We want the share of W replaced by Mo at which WS3 (P4/ncc) has a lattice parameter c of 11.305 Å, to within 0.006 Å. To find it we run rev-vdW-DF2 in CP2K at several settings. Runs are possible only at 0, 25, 50, 75 and 100 %.

We start at 0 % and get 11.357 Å.

Because the first run already used an extreme setting and its value was too high, the search can only move in one direction. We tried 50 % next, which gives 11.316 Å.

A straight line through the last two runs reaches the target at about 63 %. The nearest setting we can use is 75 %, and it gives 11.286 Å.

We stop here with no setting that works. The results for 50 % and 75 % lie on either side of 11.305 Å, and these two settings are next to each other, so there is nothing in between to try. Neither is within the tolerance. The closest is 50 %, giving 11.316 Å, and a straight line between the two results crosses the target at about 59 %.